**Formation energy of In2O3 (R-3c) as a function of share of In replaced by Al**

Below, the share of In replaced by Al is varied for In2O3 (R-3c) until its formation energy lies within 0.070 eV/atom of -2.990 eV/atom. The calculations were done in VASP 6.6.1 with PBE. Calculations are available only at the following settings: 0, 25, 50, 75 and 100 %.

The first run, at 75 %, gives -2.599 eV/atom.

This value is too high. With only one run we cannot tell in which direction to move, so we try 50 % next and get -2.235 eV/atom.

This step took us away from the target, so we go to the other side, to 100 %. The result is -3.021 eV/atom.

With this result the target of -2.990 eV/atom is met, and the search ends.

Between the runs, the value should pass exactly -2.990 eV/atom at about 98.2 %, judging by interpolation.